Finding the biaxial strain in the (001) plane that gives WMoO6 (Pm) the wanted minimum direct gap

At which biaxial strain in the (001) plane does the minimum direct gap of WMoO6 (Pm) reach 2.561 eV, within 0.040 eV? To answer this, we ran revPBE calculations in SIESTA 5.4.2. The structures used here come from an earlier relaxation with rVV10. Runs exist for -3, -1.5, 0, +1.5 and +3 % and for no other settings.

The search begins at -3 %, with a result of 1.851 eV. At the end of the range, the first run gave a value that is too low. That leaves settings on one side only. Next is 0 %, which gives 2.305 eV.

A linear estimate from the last two runs points to about +1.7 %. We use +1.5 %, the closest setting available, and get 2.472 eV. A straight line through the last two runs reaches the target at about +2.3 %. The nearest available setting is +3 %, which gives 2.568 eV. This is close enough to the target of 2.561 eV, and the search ends after four runs.

All runs mentioned so far are collected below, in the order they were carried out.

```
strain (%)  minimum direct gap (eV)
-3                            1.851
0                             2.305
1.5                           2.472
3                             2.568
```